Which of 14 crystals that contain rhenium has an elastic constant C11 of 166.6 GPa, within 20.0 GPa? To find out, we calculate the elastic constant C11 for one candidate after another with PET-OMat-S in UPET.

The table below collects the volume per atom for every candidate, taken from earlier calculations.

```
candidate	volume per atom (Å³)
Co3Pt2Re3 (P-6m2)	13.6
Ga2FePt4Re (R-3m)	15.2
OsRe3 (Pm-3n)	15.1
Hf6Ga2Re (P-62m)	20.1
RbRe2O6 (Fd-3m)	15.3
Zn2AuRe (P4/mmm)	15.3
Re3P (I-42m)	14.2
Ta2Re3 (R-3m)	16.2
Ga2CuPt4Re (R-3m)	15.1
Mn2Re2O7 (Fd-3m)	12.1
K2ReBr6 (Fm-3m)	33.6
ReW2O9 (P4/mmm)	14.1
Ta2ReMoP4 (P3m1)	15.1
Re3SnC (Pm-3m)	14.4
```

Earlier results for crystals that contain rhenium show that those with a larger volume per atom mostly have a lower elastic constant C11, and this guides which candidate to try next.

Starting with Ta2Re3, the elastic constant C11 is 455.4 GPa. Because the result is too high, we choose Hf6Ga2Re next, whose volume per atom of 20.1 Å³ is larger. Its value is 159.1 GPa. This crystal therefore fulfils the search, which ends after two runs.